### Search among crystals of space group Pm that contain selenium for a chosen density

PBEsol calculations in VASP are used to find, among 12 crystals of space group Pm that contain selenium, one with a density of 6.111 g/cm³. A result within 0.090 g/cm³ counts as a match. Candidates are calculated one by one.

Each candidate is listed below with its mean atomic mass, which is already known.

| candidate | mean atomic mass (u) |
|---|---|
| Ge2BiSb3Se8 | 96.52 |
| In4TeSeS2 | 91.25 |
| Mg2ZnCdSe4 | 67.79 |
| MgCd2HgSe2S2 | 83.97 |
| Sr2TeSeO6 | 47.78 |
| Mg3Zn3TeSe3S2 | 58.14 |
| Zn4TeSe2S | 72.39 |
| Zn2Cd2Hg2Se3S3 | 90.82 |
| Pb4SeS3 | 125.49 |
| Cd2Hg2Se3S | 111.87 |
| ZnCd3Te2SeS | 96.11 |
| Cd2SeSO6 | 43.18 |

The choice is guided by earlier results for crystals of space group Pm that contain selenium. In these, a higher mean atomic mass mostly comes with a higher density.

The search starts with Mg2ZnCdSe4. The result is 4.385 g/cm³. The value falls short. Moving to a higher mean atomic mass, the next candidate is Ge2BiSb3Se8 (96.52 u). It gives 6.092 g/cm³. The crystal meets the target. No further candidates are needed.